Finding the biaxial strain in its plane that gives FeBr2 (single layer) a set density of states near the Fermi level

The biaxial strain in its plane is sought at which the density of states near the Fermi level of FeBr2 (single layer) comes to 0.87 states/eV per atom (tolerance 0.01 states/eV per atom). Method: PBEsol in FLEUR. The search is restricted to the settings 0, +1, +2 and +4 %.

At +4 %: 1.02 states/eV per atom. With the extreme setting the value is too high, which leaves settings on one side only. +2 % comes next and gives 0.92 states/eV per atom.

Drawing a straight line through the last two results gives roughly +1.0 %. The closest setting, +1 %, yields 0.88 states/eV per atom. The target of 0.87 states/eV per atom is met within the tolerance, and the search stops here.